Which of 10 crystals that contain oxygen has a band gap of 2.145 eV, within 0.100 eV? We calculate the band gap for one candidate at a time, with PBE+D3 in GPAW. Here is the mean nearest-neighbour distance of each candidate, as known from earlier calculations.

<table>
<tr><th>candidate</th><th>mean nearest-neighbour distance (Å)</th></tr>
<tr><td>Cs2HgO2 (I4/mmm)</td><td>2.354</td></tr>
<tr><td>CsAgO (Cmcm)</td><td>2.374</td></tr>
<tr><td>LiGaO2 (P4/mmm)</td><td>1.949</td></tr>
<tr><td>SiO2 (rutile)</td><td>1.779</td></tr>
<tr><td>K2HgO2 (I4/mmm)</td><td>2.252</td></tr>
<tr><td>SiO2 (P6_222)</td><td>1.629</td></tr>
<tr><td>Mg3ZnO4 (Cmmm)</td><td>2.106</td></tr>
<tr><td>LiHO (Cmcm)</td><td>1.300</td></tr>
<tr><td>LiHO (P4/nmm)</td><td>1.304</td></tr>
<tr><td>SnO2 (I4_1/amd)</td><td>2.071</td></tr>
</table>

Earlier results for crystals that contain oxygen show that those with a larger mean nearest-neighbour distance mostly have a smaller band gap. We use this to guide the choice. Candidate one is SiO2 (rutile). The calculation gives 5.007 eV. The result lies above the target. The next candidate needs a larger mean nearest-neighbour distance. We take CsAgO (2.374 Å) and get 1.463 eV. The last two results give a linear estimate: a mean nearest-neighbour distance of about 2.259 Å. We take K2HgO2, at 2.252 Å, as the nearest remaining candidate. It gives 2.212 eV. This crystal fits the target of 2.145 eV. We end the search here.